Using Quantum ESPRESSO with PBEsol, the ionisation energy is calculated for one of 11 films with (010) faces that contain oxygen after another, until one comes within 0.10 eV of 7.17 eV.

The table below lists the mean nearest-neighbour distance of each candidate, taken from earlier calculations.

```
candidate	crystal structure	film	mean nearest-neighbour distance (Å)
LiYO2(010)	P2_1/c	6.1 Å	1.943
Li2FeCoO4(010)	C2/m	5.6 Å	1.901
MgV2O6(010)	C2/m	5.2 Å	1.721
BaSr4O5(010)	Immm	7.8 Å	2.529
AlInCu2O4(010)	C2/m	7.6 Å	1.864
LaCO(010)	C2/m	4.0 Å	1.899
Ti2N2O(010)	Cc	5.1 Å	1.863
ZrSi3O8(010)	Cmmm	9.5 Å	1.775
LaNbO4(010)	C2/c	5.7 Å	1.927
TiGeO4(010)	Cmmm	9.6 Å	1.880
LaYSc2O6(010)	Cm	5.2 Å	2.030
```

As a guide, earlier results show that films with (010) faces that contain oxygen with a larger mean nearest-neighbour distance mostly have a lower ionisation energy.

A first calculation for LiYO2(010) yields an ionisation energy of 4.60 eV.

The value falls short, so the search turns to MgV2O6(010), whose mean nearest-neighbour distance is smaller at 1.721 Å. Its result is 7.67 eV.

A linear estimate from the last two results points to a mean nearest-neighbour distance of about 1.757 Å. ZrSi3O8(010), at 1.775 Å, is the nearest of those left, and its result is 6.68 eV.

Here the search comes to an end. Going by the rule that guided it and the results in hand, the crystal being sought would have a mean nearest-neighbour distance between 1.721 Å and 1.775 Å. None of the candidates still untried falls there. For reference, the closest result was 6.68 eV, obtained for ZrSi3O8(010).